A search over the share of O replaced by N for a target lattice parameter c of PtRu3O8 (Cmmm)

The aim is to find the share of O replaced by N at which the lattice parameter c of PtRu3O8 (Cmmm) equals 6.2027 Å to within 0.0010 Å. I use PBEsol calculations carried out with VASP 6.6.1. Calculations were feasible at 0, 3.12, 6.25 and 12.5 % and at no other setting.

A first calculation at 0 % results in 6.2264 Å. My first result, obtained at one limit of the settings, exceeded the target. With only one direction left to explore, I ran 3.12 % next and obtained 6.2210 Å.

Following a straight line through the last two runs, the target should lie near 13.7 %. The nearest available setting, 12.5 %, gives 6.2027 Å. The result agrees with 6.2027 Å within the tolerance, which concluded the search. In total I made three runs.